The aim is the pressure at which Si3GeSn2 (I-4m2) has a band gap of 0.294 eV, to within 0.005 eV. Calculations use PBE in CP2K. The available settings are 0, 1, 2 and 3 GPa. No other setting can be run.

At 0 GPa, the first calculation gives 0.199 eV. The first run used the setting at one end of the range, and its result was too low. Only settings on one side remain, so the next run used 1 GPa, which gave 0.247 eV. Drawing a straight line through the last two results puts the target near 2.0 GPa. The run at 2 GPa, the nearest setting, gives 0.278 eV. The result moved the right way, though not far enough. At 3 GPa, the next run gives 0.296 eV. That result is within the tolerance, and the search stops after four runs.